To find where the longitudinal speed of sound of Mg2Si (antifluorite) comes to 7.848 km/s, within 0.030 km/s, we vary the pressure and calculate each setting with PBEsol in Quantum ESPRESSO 7.5. Each candidate setting must come from this list: 0, 1.5, 3 and 4.5 GPa.

At 0 GPa, the calculation returns 7.668 km/s. No setting lies past the first one, and that first run gives a value that is too low. The search therefore turns to the remaining side and tries 3 GPa, which produces 8.026 km/s. A straight line through the last two runs reaches the target at about 1.5 GPa. The nearest available setting is 1.5 GPa, and it gives 7.855 km/s. That meets the target of 7.848 km/s within the tolerance, so no further runs are needed.

Here are all the runs, in the order they were made.

| pressure (GPa) | longitudinal speed of sound (km/s) |
|---|---|
| 0 | 7.668 |
| 3 | 8.026 |
| 1.5 | 7.855 |